For RbKSn2O3 (R-3m), the maximum zone-centre phonon frequency without LO shift depends on biaxial strain in the (0001) plane. The aim is a value of 662.64 cm⁻¹, within 2.00 cm⁻¹. The calculations are done with PBEsol in VASP 6.6.1. The settings at which a calculation may be performed are restricted to -1, -0.5, 0, +0.5 and +1 %.

At 0 %, the first run yields 678.60 cm⁻¹. The value is above the target. The direction is not yet known. A second run at -1 % gives 694.61 cm⁻¹. A linear estimate from the last two runs points to about +1.00 %. The run at +1 % is the nearest possible. Its value is 662.30 cm⁻¹. This result is within the tolerance. In total the search used three runs.